The question is at which share of Li replaced by Na the shear modulus of LiH (rock salt) reaches 28 GPa, to within 2 GPa. We answer it by calculation with PBEsol in VASP 6.6.1. The calculations are limited to a fixed set of settings, namely 0, 25, 75 and 100 %, and no values in between are available.

A first run at 0 % yields 45 GPa. With the first run at one end of the range and its value too high, there is only one direction left to search. 25 % comes next and yields 34 GPa. Since the change went the right way but not far enough, the next run is at 75 %. It gives 23 GPa. Here the search ends without a match. The settings 25 % and 75 % are neighbours, and the target of 28 GPa falls between their results, but neither result lies within the tolerance. The closer of the two is 75 %, at 23 GPa. A straight line between the two results would reach the target at about 52 %.